Goal for Cd3HgSe2S2 (P3m1): find the biaxial strain in the (0001) plane that gives a volume per atom of 27.85 Å³, to within 0.04 Å³. Runs are done in GPAW 26.7.0 at the r2SCAN level. We can set up runs at -1, 0, +1 and +2 % and at no other setting.

First run at 0 %: 27.25 Å³. So far the value is too low. Known from physics: stretching a crystal usually gives it more volume. Next run uses +2 % and gives 27.82 Å³. Close enough to 27.85 Å³. Stopped after two runs.